**Finding the thickness of a film with (11-20) faces that gives MgTe (wurtzite) a chosen electron affinity**

Calculations with PBE, run in GPAW 26.7.0, can tell us at which thickness of a film with (11-20) faces the electron affinity of MgTe (wurtzite) comes to 3.153 eV, within a tolerance of 0.008 eV. The atomic positions and cell shapes come from an earlier relaxation with r2SCAN, a different method from the one used for the values themselves. The calculations can only be carried out at a fixed set of settings, namely 6.9, 9.2, 11.5 and 13.8 Å.

At 11.5 Å, the starting point, the result is 3.254 eV. That is too high, and a single run does not show which way to move, so a second run is made at 6.9 Å. It gives 3.148 eV. The value now falls within the accepted range around the target, so the search is complete after two runs.